# Crystals that contain niobium: matching a target formation energy

Target: a formation energy of −1.368 eV/atom, within 0.100 eV/atom. The candidates are 11 crystals that contain niobium. Their formation energy is calculated one by one with r2SCAN in GPAW 26.7.0. Earlier calculations give the mean nearest-neighbour distance of each candidate. The table lists them.

| candidate | mean nearest-neighbour distance (Å) |
|---|---|
| Ta2NbSb (Ama2) | 2.713 |
| Lu2TaNbO8 (I-4m2) | 1.902 |
| Nb6InSn (Pm-3) | 2.703 |
| HfTi2NbO8 (Pmmm) | 1.993 |
| NbMoN (P4/nmm) | 2.169 |
| Na3NbS4 (P-43m) | 2.485 |
| NbGe2 (P6_222) | 2.666 |
| Ta5NbN6 (Cm) | 2.080 |
| TiTaNb2Ru4 (Amm2) | 2.675 |
| Nb4As3P (C2) | 2.586 |
| HfTa2NbMo4 (P4/mmm) | 2.798 |

Earlier results cover crystals that contain niobium. In them, a higher formation energy usually accompanies a larger mean nearest-neighbour distance. That trend guides which candidate comes next.

Ta2NbSb is calculated first. Its formation energy is −0.232 eV/atom. Too high. The next pick is Na3NbS4, whose mean nearest-neighbour distance is smaller, at 2.485 Å. The result is −1.281 eV/atom. It matches the target of −1.368 eV/atom. The search stops after two runs.